FeCo (CsCl type): adjusting thickness of a film with (110) faces to reach a wanted mean nearest-neighbour distance

We want to find the thickness of a film with (110) faces at which FeCo (CsCl type) has a mean nearest-neighbour distance of 2.3912 Å, within 0.0030 Å. The runs are done with PBEsol, using VASP 6.6.1. We should keep in mind that runs can only be made at the following settings: 4, 7.9, 11.9 and 15.8 Å.

At 15.8 Å, the starting point, the result is 2.3992 Å. With the first run at one end of the range and its value too high, there is only one direction left to search. 7.9 Å comes next and yields 2.3777 Å. The runs at 7.9 Å and 15.8 Å fall on either side of the target. So 11.9 Å is next, and it yields 2.3909 Å. That lies within the tolerance of the target, so the search ends here.